The question was at which biaxial strain in the (001) plane the mean nearest-neighbour distance of MgSiAs2 (I-42d) reached 2.4098 Å, within 0.0010 Å. We answered it with LDA calculations in VASP 6.6.1. Runs were possible only at -3, -1.5, 0, +1.5 and +3 %.

We started at -1.5 %. The result was 2.4030 Å. Stretching a crystal usually moves its atoms apart. The value so far was too low, so this fixed the side to search. We ran 0 % and obtained 2.4098 Å. That met the tolerance. The search was over after two runs.